Searching crystals that contain tungsten for a crystal with a chosen density of states near the Fermi level

Which of 9 crystals that contain tungsten has a density of states near the Fermi level of 0.632 states/eV per atom, within 0.020 states/eV per atom? To find out, the density of states near the Fermi level is calculated with vdW-DF-cx in SIESTA 5.4.2, one candidate at a time. The structures themselves were not optimized in this step but had already been relaxed with r2SCAN. Each candidate comes with a known mean atomic mass, collected in the table below.

\begin{tabular}{lr}
\hline
candidate & mean atomic mass (u) \\
\hline
TaWMo2As4 (Pmm2) & 107 \\
WMoN2 (P6\_3/mmc) & 77 \\
Zr3WSi2Ge2 (Pm) & 82 \\
Sr2CoWO6 (Fm-3m) & 51 \\
RuW (Imma) & 142 \\
WMo (C2/m) & 140 \\
Ta3WSi2Ge2 (Pm) & 116 \\
PtW3 (Pm-3n) & 187 \\
NbW (Cmmm) & 138 \\
\hline
\end{tabular}

Earlier results for crystals that contain tungsten offer a useful guide: among them, a higher mean atomic mass mostly goes with a higher density of states near the Fermi level. That pattern shapes the choice of which candidate to try.

1. First in line is Ta3WSi2Ge2, with a calculated density of states near the Fermi level of 0.446 states/eV per atom.
2. That is too low, so the next candidate should have a higher mean atomic mass: RuW, with 142 u. It gives 1.077 states/eV per atom.
3. A linear estimate places the target at a mean atomic mass of around 124 u, so the next candidate is NbW, whose mean atomic mass is 138 u. It gives 0.623 states/eV per atom.

At 0.623 states/eV per atom, NbW hits the target, and it took three runs to find it.